We sought the strain along [001] under uniaxial stress at which the volume per atom of Al4Sb2AsP (Cm) reached 25.20 Å³ to within 0.04 Å³, using HSE06 calculations in VASP 6.6.1. Only the settings -3, -1.5, 0, +1.5 and +3 % were accessible to the calculations.

Starting at −3 %, we obtained 24.83 Å³. The result so far was too low. It is known that stretching a crystal usually gives it more volume, so 0 % was chosen next and gave 25.21 Å³. The value was within the tolerance, which ended the search. Between the runs, interpolation gave about −0.08 % for exactly 25.20 Å³.